We look for the biaxial strain in the (001) plane that gives ScAlIn2N4 (P2/m) a minimum direct gap of 1.55 eV, within 0.02 eV. Each run is a PBEsol calculation in VASP. Runs were possible at a fixed set of settings only. These were -2, -1, 0, +1 and +2 %.

A first calculation at 0 % gives 1.43 eV. The result is below the target. We need a second point to learn the direction. At +1 %, we get 1.25 eV.

Fitting a straight line to the last two runs gives about -0.7 %. So the next run is at -1 %. It gives 1.54 eV. That is within the tolerance, and the search ends.